For Si2GeN4 (P2_1/m), the band gap depends on the biaxial strain in the (001) plane. Runs with PBE in VASP 6.6.1 find the biaxial strain in the (001) plane that gives 3.28 eV, within 0.02 eV. Calculations can be done at -1.6, -0.8, 0, +0.8 and +1.6 % and at no other setting.

Run 1 is at 0 %. It gives 3.49 eV. Above the target. One point gives no direction. Second run at -0.8 %: 3.58 eV. A straight line through the last two runs reaches the target at about +1.87 %. The nearest available setting is +1.6 %. It gives 3.29 eV. This matches 3.28 eV within the tolerance. The search stops after three runs.